The goal is to find the share of Te replaced by Se at which the formation energy of BeCu2GeTe4 (I-4) comes to -0.29 eV/atom, give or take 0.01 eV/atom. The tool for this is PET-OMat-S, run in UPET 0.3.1. Runs were possible at a fixed set of values, namely 0, 25, 50, 75 and 100 %.

We start at 25 %. The result is -0.21 eV/atom. So far the value is too high. To learn which way to move, we also run at 0 %. That gives -0.17 eV/atom.

The last two runs define a straight line. It hits the target at roughly 75 %. At 75 %, the nearest setting, the value is -0.31 eV/atom. The runs at 25 % and 75 % bracket the target. A run at 50 %, in between, gives -0.25 eV/atom. The search stops here with no setting that fits. Neighbouring settings 50 % and 75 % give results on either side of -0.29 eV/atom. Neither is within the tolerance. Setting 75 % comes closest, with -0.31 eV/atom. Linear interpolation puts the target at around 67 %.